This section describes a search for the biaxial strain in the (001) plane that brings the strain normal to the plane of Ni5Pd3 (I4/mmm) to 0.708 %, within 0.100 %. All runs use MEAM in LAMMPS 22 Jul 2025. Runs can be carried out at -1, -0.5, +0.5 and +1 % only.

A first calculation is carried out at +0.5 %. It gives −0.649 %.
At this stage the result is too low. It is known that a crystal that is stretched in a plane usually gets thinner across it. The search therefore moves to −1 %, where the calculated value is 1.302 %.
From the last two points, a linear estimate puts the target at roughly −0.54 %. Using −0.5 %, the nearest available setting, the calculation gives 0.652 %.
The result matches the target within the tolerance, and the workflow stops after three runs.